## Finding the strain along [001] under uniaxial stress that gives Fe2TeSe (Pmmn) the right maximum atomic spin moment

This search looks for the strain along [001] under uniaxial stress that brings the maximum atomic spin moment of Fe2TeSe (Pmmn) to 1.539 μB, to within 0.005 μB, using PBEsol in GPAW. Because runs can only be performed at -2.4, -1.6, -0.8 and 0 %, the question comes down to choosing among these settings.

At -2.4 %, the opening run comes out at 1.483 μB. Since the opening run was already at an extreme setting and fell short, the search could only move in one direction from there. It turned next to -1.6 %, which yields 1.512 μB. Fitting a straight line to the last two points puts the target near -0.86 %. At -0.8 %, the nearest setting available, the result is 1.542 μB. With that, the target of 1.539 μB is met within the tolerance, and three runs turned out to be enough.